Mean nearest-neighbour distance of CuI (zinc blende) as a function of pressure

At which pressure does CuI (zinc blende) attain a mean nearest-neighbour distance of 2.578 Å, to within 0.006 Å? This was determined from SCAN calculations performed with GPAW 26.7.0. Calculations are available only at the following settings: 0, 2, 4 and 8 GPa.

We began at 0 GPa, which yields 2.610 Å. It is known that pressure usually brings the atoms closer together. As the value so far was too high, the search moved to 4 GPa, where the result was 2.544 Å.

A linear estimate from the last two results places the target near 1.9 GPa. At the closest available setting, 2 GPa, we obtain 2.574 Å. The tolerance is thus satisfied, and the search terminates after three runs.